## Search for a given density among crystals that contain lanthanum

The search looked for a density of 7.14 g/cm³, within 0.08 g/cm³, among 8 crystals that contain lanthanum. Each candidate was calculated in turn in VASP at the PBE+D3(BJ) level. Below, the already known mean atomic mass is listed for every candidate.

```
candidate	structure	mean atomic mass (u)
LaAl3Ag	Cmcm	65.55
LaRuSi3	I4mm	64.85
LaS	rock salt	85.48
La2O3	P-3m1	65.16
LaPd3P	I-43m	97.83
LaAs	rock salt	106.92
La2Bi2S4OF	P-4m2	85.90
LaCuSb2	P4/nmm	111.49
```

The search was guided by a trend seen earlier for crystals that contain lanthanum: where the mean atomic mass was higher, the density was mostly higher as well. The first candidate was LaAl3Ag, whose density came out as 5.34 g/cm³. To raise the value, LaAs was calculated next, its mean atomic mass being 106.92 u and thus higher. The result was 6.19 g/cm³. The value lay below the target, so LaCuSb2, with a higher mean atomic mass (111.49 u), followed. It gave 7.71 g/cm³. After three runs, the search ended without a match. The results so far and the rule that guided the search placed the mean atomic mass of the wanted crystal between 106.92 u and 111.49 u, but none of the untried candidates fell in that range. The closest result was that of LaCuSb2, at 7.71 g/cm³.